The question is which biaxial strain in the (110) plane brings the band gap of SnO2 (P4_2/mnm) to 1.2 eV, within 0.1 eV. Calculations with PBEsol in the unnamed code answer it. Runs are possible only at -1.2, 0, +1.2 and +2.4 %.

First setting: +1.2 %. Result: 0.7 eV.

Too low. A probe at +2.4 % is needed to find the direction. It yields 0.5 eV.

A straight line through the last two results points to roughly −1.8 %. The next run uses −1.2 %, the nearest setting. It yields 1.2 eV.

This is close enough to 1.2 eV. The search is complete.